The task is to find the strain along [0001] under uniaxial stress at which BeHgS2 (R3m) has a minimum direct gap of 0.59 eV. A deviation of 0.03 eV is allowed. Each run uses PBE in GPAW 26.7.0 with local orbitals. The crystal structures were relaxed beforehand with PBEsol. Only a fixed set of settings is available. These are 0, +1.2, +2.4 and +3.6 %.

We begin with +1.2 %. This gives 0.78 eV.

The result is above the target. We do not yet know the direction. A second run at +3.6 % gives 0.51 eV.

By a straight line through the last two points, the target lies at about +2.9 %. We run at +2.4 %, the nearest setting. This gives 0.65 eV.

The settings +2.4 % and +3.6 % are neighbours. The target of 0.59 eV lies between their results. Neither result is within the tolerance. The closer one is +2.4 %, with 0.65 eV. A straight line between the two results reaches 0.59 eV at about +2.9 %.